Effective electron mass among crystals of space group P6_3mc

This search looks for a crystal among 13 crystals of space group P6_3mc whose effective electron mass comes to 0.078 mₑ, to within 0.010 mₑ. Each is calculated in turn with LDA in CP2K.

Minimum direct gap of the candidates, from earlier calculations:

| candidate | minimum direct gap (eV) |
|---|---|
| MgCd2S3 | 1.401 |
| HgPbTe2 | 0.582 |
| ZnHgS2 | 0.321 |
| CaInAsO | 0.769 |
| CaAlAsO | 2.504 |
| YAlCO | 2.066 |
| KSnP | 0.973 |
| GaInSeS | 0.735 |
| Al2SeS | 2.250 |
| CsSnAs | 0.469 |
| YInCO | 1.255 |
| Ga2TeSe | 0.311 |
| CdI2 | 2.212 |

Among crystals of space group P6_3mc, earlier results link a larger minimum direct gap to a larger effective electron mass in most cases. The search uses this to pick the next candidate.

1. First candidate: KSnP. Effective electron mass: 0.315 mₑ.
2. The result is above target, so Ga2TeSe, with a smaller minimum direct gap of 0.311 eV, is next. It gives 0.083 mₑ.

Match found after two runs: this is the crystal that was sought.